### Searching among crystals that contain zinc for a given maximum zone-centre phonon frequency without LO shift

Which of 12 crystals that contain zinc has a maximum zone-centre phonon frequency without LO shift of 195.94 cm⁻¹, to within 20.00 cm⁻¹? We calculate the maximum zone-centre phonon frequency without LO shift with PBEsol in the unnamed code, one candidate at a time.

The volume per atom of each candidate is known from earlier calculations and is listed below.

```
candidate    structure  volume per atom (Å³)
ZnBeS2             R3m                  16.7
ZnSnSbAs           R3m                  27.7
MgZn2O3         Cmc2_1                  11.8
ZnBiAsSe           R3m                  28.7
TiZnCuAgS4         I-4                  19.6
MgZnCd2S4           Pm                  22.7
Y2ZnNiO6           R-3                  10.6
ZnBeSe2         Pmn2_1                  19.4
ZnSiAsP     I2_12_12_1                  19.9
ZnHgTeSe           R3m                  28.3
ZnGeO3             R3c                   9.6
Zn2CdHgTe4         R3m                  31.1
```

To choose the next candidate, we use a trend seen in earlier results for crystals that contain zinc: where the volume per atom is larger, the maximum zone-centre phonon frequency without LO shift is mostly lower.

We begin with ZnBeS2, for which the calculation gives 574.38 cm⁻¹. The result is above the target. We therefore try Zn2CdHgTe4, with a larger volume per atom of 31.1 Å³, and obtain 184.44 cm⁻¹. Zn2CdHgTe4 meets the target with 184.44 cm⁻¹, close enough to 195.94 cm⁻¹, after two runs.